### Tuning the mean nearest-neighbour distance of AlSe (single layer) through the biaxial strain in its plane

I wanted to find the biaxial strain in its plane at which AlSe (single layer) has a mean nearest-neighbour distance of 2.4734 Å (tolerance 0.0020 Å), so I ran MACE 0.3.16 with MACE-MPA-0 at several settings. The settings available to me are -2, -1, 0, +1 and +2 %, and nothing in between.

At 0 %, the first result was 2.4638 Å.

The value so far was too low. Since stretching a crystal usually moves its atoms apart, I knew which side to go to, and the next run at +1 % gave 2.4743 Å. Close enough to the target, so I stopped here.